Our aim is a crystal with an elastic constant C33 of 221.5 GPa, within 20.0 GPa, among 9 crystals of space group I-4m2 that contain nitrogen. We calculate candidates one after the other with PET-MAD-S 1.6 in UPET 0.3.1. The candidates and their formation energies, known from earlier calculations, appear in the table.

```
candidate	formation energy (eV/atom)
Au4BrN	0.5447
AlB2PN2	-0.7088
ZrHfTi2N4	-1.9324
TiBN2Cl	-1.0348
ZrBN2Cl	-1.3841
Ga5AsN4	-0.4507
Ga2InSb2N	0.1370
HfBN2Cl	-1.3849
B3PN2	-0.6000
```

Earlier results for crystals of space group I-4m2 that contain nitrogen show that those with a higher formation energy mostly have a lower elastic constant C33, and this guides the choice.

We start with ZrHfTi2N4, which gives 521.7 GPa.

We are above the target and move to a higher formation energy: Ga5AsN4, at -0.4507 eV/atom, yields 214.5 GPa.

Ga5AsN4 meets the target with 214.5 GPa, after two runs.